Calculations with PBE+U in VASP are made for one candidate after another, to find which of 11 crystals that contain cadmium has a formation energy of −0.81 eV/atom within 0.08 eV/atom. The following table lists the mean atomic mass of each candidate, which is already known.

| candidate | structure | mean atomic mass (u) |
|---|---|---|
| BaCr6Cd2O12 | P-6 | 41.2 |
| Eu3Cd8Pd4 | Fm-3m | 118.7 |
| Ca2Cr3CdO9 | P2_1/m | 32.8 |
| Ti2CdCoO6 | Pmc2_1 | 36.3 |
| MgCr3CdO8 | P6_3mc | 32.4 |
| MnCd2O3 | Immm | 54.6 |
| MnCdCoO4 | Pmmn | 41.5 |
| Cr2CdO5 | Cmcm | 37.0 |
| La2GdCd2As6 | C2/m | 100.9 |
| Eu2CdCu2 | P4/mbm | 108.7 |
| Nb2MnCdO7 | Ima2 | 42.3 |

For crystals that contain cadmium, previous results indicate that the formation energy is mostly higher where the mean atomic mass is higher. Candidates are chosen accordingly.

The search begins with BaCr6Cd2O12. Its formation energy is calculated as −2.21 eV/atom. Since the result is too low, Eu2CdCu2 is chosen next for its higher mean atomic mass of 108.7 u. The result is −0.17 eV/atom. The result exceeds the target, so the search turns to a lower mean atomic mass. With La2GdCd2As6, whose mean atomic mass is 100.9 u, the value is −0.86 eV/atom. This crystal fulfils the requirement. No further candidates are examined.